## Solving for the biaxial strain in the (0001) plane at which MoS2 (P6_3/mmc) reaches a target density

Task: find the biaxial strain in the (0001) plane that brings the density of MoS2 (P6_3/mmc) to 4.74 g/cm³. The result may deviate by 0.02 g/cm³. We compute with rev-vdW-DF2 in VASP. Only the following settings can be computed: -1.5, 0, +1.5 and +3 %.

First run: at -1.5 %, the value is 5.09 g/cm³. The value so far is too high. We know that stretching a crystal usually lowers its density. The next setting is therefore +1.5 %. It gives 4.85 g/cm³.

A straight line through the last two runs reaches the target at about +2.9 %. The nearest available setting is +3 %. It gives 4.74 g/cm³. The result is close enough to 4.74 g/cm³. No further run is needed.